# Searching among films with (001) faces for a given electron affinity

Which of 11 films with (001) faces has an electron affinity of 0.836 eV, within 0.090 eV? The electron affinity is calculated with HSE06@PBE in GPAW, one candidate at a time. The calculations use structures relaxed previously with r2SCAN.

For every candidate, the band gap is already available from previous calculations and is listed below.

```
candidate,crystal structure,film,band gap (eV)
MgS(001),rock salt,7.8 Å,3.8
TaInO4(001),P2/c,10.4 Å,4.5
NbAlO4(001),C2/m,12.3 Å,5.3
NaF(001),rock salt,11.4 Å,7.8
ZrHfO4(001),P-42_1m,6.4 Å,5.9
Na3SbS4(001),I-43m,7.1 Å,3.3
Pb3TeSe2(001),Immm,19.8 Å,0.6
MgInBr3(001),Pnma,7.6 Å,3.9
Si(001),diamond,"8.2 Å, H-capped",2.2
RuSe2(001),Pa-3,6.0 Å,1.3
PbTe(001),rock salt,16.1 Å,1.2
```

Earlier results for films with (001) faces show that those with a larger band gap mostly have a smaller electron affinity. This guides the choice of candidates.

1. We start with RuSe2(001) and obtain 4.096 eV.
2. Above the target. Next is NaF(001), whose band gap is larger at 7.8 eV, with a result of 0.833 eV.

This crystal is the one sought, and the search ends here.